We want the biaxial strain in its plane at which the mean nearest-neighbour distance of GaTe (single layer) reaches 2.59 Å, within 0.01 Å. PBEsol calculations in GPAW answer this. We restrict the search to the settings we can compute, which are 0, +1.5, +3 and +6 %.

We begin with 0 %. This gives 2.55 Å. Physics points the way here: stretching a crystal usually moves its atoms apart. With the value too low, we pick +3 %. The result is 2.57 Å. We draw a straight line through the last two results. It hits the target near +6.0 %. We run at +6 %, the closest setting, and get 2.59 Å. The result is within the tolerance, so no further run is needed.